Searching crystals that contain tin for a target formation energy

The aim is to find, among 11 crystals that contain tin, a crystal whose formation energy is -0.2489 eV/atom within 0.0200 eV/atom. Each candidate is calculated in turn with PBE+D3(BJ) in VASP.

Earlier calculations supply the mean nearest-neighbour distance for all candidates, which are listed here.

| candidate | mean nearest-neighbour distance (Å) |
|---|---|
| TiSn2Se3S3 (R3) | 2.53 |
| SnSb2Te2Se2 (R3m) | 2.94 |
| Sn2SeS3 (P-6m2) | 2.67 |
| CuSnO2 (P4/nmm) | 2.02 |
| Sn2TeSe3 (Pmn2_1) | 2.69 |
| VSnS4 (P-6m2) | 2.48 |
| NbVSn2Se8 (P2/m) | 2.63 |
| Sn3TeSeS4 (P3m1) | 2.65 |
| SnTe2 (P6_3mc) | 3.00 |
| Sn2Te2SeS (P2/m) | 2.78 |
| Pt3SnSe7S (Pm) | 2.52 |

The choice rests on earlier results for crystals that contain tin, in which a larger mean nearest-neighbour distance mostly comes with a higher formation energy.

VSnS4 comes first. Its formation energy is -0.5153 eV/atom. That is too low, so a crystal with a larger mean nearest-neighbour distance comes next: Sn2Te2SeS, with 2.78 Å. It gives -0.2468 eV/atom. This crystal meets the target within the tolerance, which ends the search.